# The pressure needed for a chosen density in NiCuRu (Imm2)

The question is at which pressure the density of NiCuRu (Imm2) reaches 10.647 g/cm³, within 0.020 g/cm³. We answer it with PET-MAD-S 1.6 calculations in UPET. The available runs are at 0, 2.5, 5, 7.5 and 10 GPa only.

The first calculation is at 0 GPa, and it gives 10.398 g/cm³. So far the result is too low. The physics helps here: pressure raises the density. Following that, we run 5 GPa and obtain 10.640 g/cm³. The result matches 10.647 g/cm³ within the tolerance, which ends the search after two runs.